Using SIESTA 5.4.2 at the PBEsol level, I search for the biaxial strain in the (0001) plane that brings the minimum direct gap of ScAlN2 (P3m1) to 3.07 eV, with a tolerance of 0.03 eV. I could only run calculations at -4.5, -3, -1.5 and 0 %, so the answer is restricted to these settings.

I begin at -3 %, where I find 2.91 eV.
The value lies below the target. With only one point I cannot tell the direction, so I try -1.5 % next and obtain 3.07 eV.
The result agrees with 3.07 eV within the tolerance, which concluded the search. In total I made two runs.